The question is which pressure brings the volume per atom of Al2GaP2N (P3m1) to 17.419 Å³ within 0.050 Å³. I calculate this with RPBE in SIESTA. I could only run the calculations at 0, 1.5, 3 and 4.5 GPa.

At 4.5 GPa, the first result is 17.285 Å³. So far the result is too low, and pressure lowers the volume per atom. I therefore tried 1.5 GPa next and got 17.826 Å³. Since the target falls between the runs at 1.5 GPa and 4.5 GPa, I run next at 3 GPa in between and get 17.545 Å³. Between 3 GPa and 4.5 GPa there is no further setting to try, and the target of 17.419 Å³ lies between their results. Neither result is within the tolerance, so I report the closer one, 3 GPa, with 17.545 Å³. Linear interpolation suggests the target would be reached at about 3.7 GPa.

I collect the runs from this section in the following table, in chronological order.

```
pressure (GPa)  volume per atom (Å³)
4.5                           17.285
1.5                           17.826
3                             17.545
```